Calculations with MACE-MPA-0 in MACE 0.3.16 are used to determine the strain along [11-20] under uniaxial stress at which K6ZnS4 (P6_3mc) attains a transverse strain of 0.186 %, to within 0.040 %. The calculations, however, can be carried out only at the settings -1.5, -0.75, +0.75 and +1.5 %, and the answer must therefore be sought among these values.

We begin at -1.5 %, where the calculation gives 0.385 %.

It is known that a crystal that is stretched in one direction usually shrinks across it. With the current value too high, this fixes the side on which the search must continue, and the run with -0.75 % returned 0.194 %. This meets the target 0.186 % within the tolerance, which concludes the search after two runs.